Which pressure gives Rh (fcc) a Drude plasma energy of 10.64 eV, within 0.02 eV? Calculations with r2SCAN, carried out in the unnamed code, settle this. Runs can be carried out at 0, 5, 10 and 15 GPa, and at no other setting.

At 5 GPa, the first calculation gives 10.49 eV.
The target lies above this value. A second run at 15 GPa is needed to see which way the value moves. It returns 10.80 eV.
A linear estimate based on the two most recent runs gives about 9.8 GPa. The nearest setting available is 10 GPa, and the result there is 10.65 eV.
With this value the target is reached within the tolerance. The search is complete.